## Target maximum atomic spin moment within a set of crystals of space group C2/m that contain silver

Among 12 crystals of space group C2/m that contain silver, one is sought whose maximum atomic spin moment equals 3.83 μB to within 0.10 μB. Calculations with PBE in VASP are made for a single candidate at a time.

The candidates and their volume per atom, as obtained in earlier calculations, are tabulated below.

```json
[
  {"candidate": "LiAg3Rh2O6", "volume per atom (Å³)": 12.72},
  {"candidate": "Fe3Ag2Pd5", "volume per atom (Å³)": 15.00},
  {"candidate": "LiAg3Ir2O6", "volume per atom (Å³)": 13.09},
  {"candidate": "Fe3Ni2AgPt6", "volume per atom (Å³)": 14.31},
  {"candidate": "Ni5Ag2", "volume per atom (Å³)": 12.88},
  {"candidate": "LuFeAg2O4", "volume per atom (Å³)": 14.24},
  {"candidate": "LuAg2RuO4", "volume per atom (Å³)": 14.22},
  {"candidate": "CrAgO2", "volume per atom (Å³)": 12.15},
  {"candidate": "CoCu2Ag", "volume per atom (Å³)": 13.29},
  {"candidate": "Mg4Cr2Ag3", "volume per atom (Å³)": 19.23},
  {"candidate": "Fe3NiAg2Pt6", "volume per atom (Å³)": 14.87},
  {"candidate": "LuMnAg2O4", "volume per atom (Å³)": 14.14}
]
```

In earlier work on crystals of space group C2/m that contain silver, those with a larger volume per atom were mostly found to have a larger maximum atomic spin moment. Candidates are picked with this in mind.

1. First to be calculated is Fe3Ni2AgPt6, with a maximum atomic spin moment of 3.21 μB.
2. With the value below the target, a candidate with a larger volume per atom is needed, and Fe3Ag2Pd5 (15.00 Å³) gives 3.26 μB.
3. Since the result is below the target, Mg4Cr2Ag3 is chosen next for its larger volume per atom of 19.23 Å³. Its result is 3.77 μB.

This is the crystal that was sought, and the search ends here.